## Search over pressure for a wanted lattice parameter c of Si4GeC3 (Pmm2)

For Si4GeC3 (Pmm2), the pressure was sought at which the lattice parameter c equals 12.21 Å, within 0.03 Å. The answer was obtained from LDA calculations in SIESTA 5.4.2. The answer has to be looked for among 0, 2, 4, 6 and 8 GPa, since runs are possible at these settings only.

First, a run at 8 GPa was made, giving 12.14 Å. The run so far gave a value that is too low, and pressure usually shortens the lattice parameters. This points towards 6 GPa, which was run next and gave 12.22 Å. This agrees with the target of 12.21 Å within the tolerance. In total, two runs were made.